For HfTi3Si8 (Imm2), the shear strain between [001] and [010] giving a mean nearest-neighbour distance of 2.5079 Å, within 0.0010 Å, was sought. The runs used PBE in VASP 6.6.1. Runs were available for 0, +1.5, +3 and +4.5 %, and only for these.

A first run was made at 0 %. It gave 2.5160 Å. The first run used a setting at one end of the range and gave a value that was too high. The search therefore moved to the only side left and tried +3 %, which gave 2.5046 Å. Taking a straight line through the previous two runs, the target lay at about +2.1 %. +1.5 % was the nearest setting available and gave 2.5103 Å. Neither +1.5 % nor +3 % gave a result within the tolerance, although the target of 2.5079 Å lay between their results and no available setting lay between them. The closest result was 2.5103 Å, for +1.5 %. A straight line between the two results reached the target at about +2.1 %.